We want the density of Ti3NiS6 (R-3) to come to 3.77 g/cm³, within 0.01 g/cm³, by changing the biaxial strain in the (0001) plane. Calculations with BEEF-vdW in VASP 6.6.1 show when it does. Only the settings -0.8, 0, +0.8 and +1.6 % are available for runs.

The search begins at 0 %, which gives 3.81 g/cm³.

Because stretching a crystal usually lowers its density, a value that is too high points to +0.8 %. That run gives 3.77 g/cm³.

The result is within the tolerance, so no more runs are needed. The search took two runs.